## Finding the biaxial strain in the (001) plane that gives Fe5Ni2 (C2/m) a chosen strain normal to the plane

At which biaxial strain in the (001) plane does the strain normal to the plane of Fe5Ni2 (C2/m) come to −1.0 %, within 0.1 %? The following runs with EAM in LAMMPS settle this. In this workflow the setting can take the values -2.4, -1.2, +1.2 and +2.4 % and nothing in between.

Our first setting is −2.4 %. The result is 1.0 %.

The next run uses −1.2 %. It was chosen because the value so far is too high and because a crystal that is stretched in a plane usually gets thinner across it. The result is 0.5 %.

Fitting a straight line to the last two runs places the target at about +2.4 %. We take +2.4 %, the nearest available setting, which yields −1.0 %.

With that, the target is reached within the tolerance and the workflow stops.